In this example, runs with PBE in VASP are made at different settings of share of Ge replaced by Sn until the lattice parameter c of Ge (diamond) lies within 0.0400 Å of 6.0930 Å. The setting can take only the values 0, 25, 50, 75 and 100 %, and each run uses one of these.

The search starts at 100 %. The result there is 6.6496 Å.

An extreme setting was used first, and the value it produced is above the target. Because no setting lies further out, the search proceeds inward to 75 %, which gives 6.4493 Å.

The last two results, joined by a straight line, meet the target at about 31 %. At 25 %, the available setting closest to this, the result is 6.0091 Å.

The target is bracketed by the runs at 25 % and 75 %. At 50 %, in between, the result is 6.2124 Å.

No setting meets the target. The target of 6.0930 Å lies between the results for 25 % and 50 %, which are neighbouring settings, but neither result is within the tolerance. The closest is 25 %, with 6.0091 Å. A straight line between the two results reaches 6.0930 Å at about 35 %.

The following table gives the runs in the sequence in which they were carried out.

| share replaced (%) | c (Å) |
|---|---|
| 100 | 6.6496 |
| 75 | 6.4493 |
| 25 | 6.0091 |
| 50 | 6.2124 |